Target mean nearest-neighbour distance for SnO2 (Pbcn): scan of share of Sn replaced by Si

Sought: the share of Sn replaced by Si at which SnO2 (Pbcn) has a mean nearest-neighbour distance of 1.908 Å, within 0.010 Å. Calculations with PBEsol in VASP 6.6.1. Only the settings 0, 25, 50, 75 and 100 % are available for runs.

First run at 0 % gives 2.043 Å. With the value from the extreme setting too high, the search moves inward to 50 %, which gives 1.793 Å. A straight line through the last two results points to about 27 %. The nearest setting, 25 %, gives 1.901 Å. The search is complete after three runs, as this result lies within tolerance.